The goal is a mean nearest-neighbour distance of 2.3229 Å for CoNi2RuSi8 (P2/m), within 0.0010 Å. We vary the biaxial strain in the (001) plane and calculate each setting with PET-OMat-S in UPET. The workflow accepts only -4.5, -3, -1.5 and 0 % as settings, so the answer has to come from this list.

We begin with 0 %, which gives 2.3438 Å.
With the value too high, we turn to −1.5 %, because stretching a crystal usually moves its atoms apart. This run gives 2.3370 Å.
Fitting a straight line to the last two runs puts the target near −4.6 %. We take −4.5 %, the closest setting, which yields 2.3223 Å.
This meets the target of 2.3229 Å within the tolerance, which ends the search after three runs.